At which share of Mg replaced by Ti does the elastic constant C33 of MgB2 (P6/mmm) come to 443.90 GPa, within a tolerance of 7.00 GPa? To answer this, a series of PET-OMAD-S calculations was run in UPET 0.3.1. Calculations are available only at 0, 25, 75 and 100 %, so the answer can be given only in terms of these settings.

The first run, at 0 %, gives 305.52 GPa. The opening run used a setting at the limit of the range, and its value turned out to be too low. This left only one side of the range open, so the search moved on to 25 %, where the value was 321.76 GPa. Continuing in the same direction, since the last step did not go far enough, the next run at 75 % gives 380.52 GPa. Since the step moved towards the target but did not reach it, the next run goes further in the same direction, to 100 %, and returns 443.78 GPa. This falls within the tolerance around the target of 443.90 GPa, so the search closes after four runs.

The runs described above are collected in the table below, in the order in which they were carried out.

| share replaced (%) | C33 (GPa) |
|---|---|
| 0 | 305.52 |
| 25 | 321.76 |
| 75 | 380.52 |
| 100 | 443.78 |